The target is a volume per atom of 13.4 Å³, with a tolerance of 0.3 Å³. There are 9 crystals that contain titanium to choose from. We calculate them one at a time, with LDA in the unnamed plane-wave code. The mean atomic mass does not need to be calculated. The table below gives it for every candidate.

| candidate | mean atomic mass (u) |
|---|---|
| TiN (rock salt) | 30.94 |
| Ti3Ag (Cu3Au type) | 62.87 |
| TiSi2 (Fddd) | 34.68 |
| TiSe2 (CdI2 type) | 68.60 |
| TiAl3 (I4/mmm) | 32.20 |
| Ti3C2 (P6_3/mmc) | 33.52 |
| TiAl (P4/mmm) | 37.42 |
| TiBr2 (CdI2 type) | 69.22 |
| TiPd3 (Cu3Au type) | 91.78 |

Here is a useful pattern from earlier results. Among crystals that contain titanium, the volume per atom is mostly larger when the mean atomic mass is higher. This guides the search.

1. Our first choice is Ti3C2. For it we obtain 11.7 Å³.
2. This result is too low. So we pick a crystal with a higher mean atomic mass. We choose TiAl, whose mean atomic mass is 37.42 u. It gives 15.3 Å³.
3. A linear estimate from the last two results places the target near a mean atomic mass of 35.36 u. The closest remaining candidate is TiSi2, at 34.68 u, giving 13.5 Å³.

This is the crystal we were looking for. The search stops here.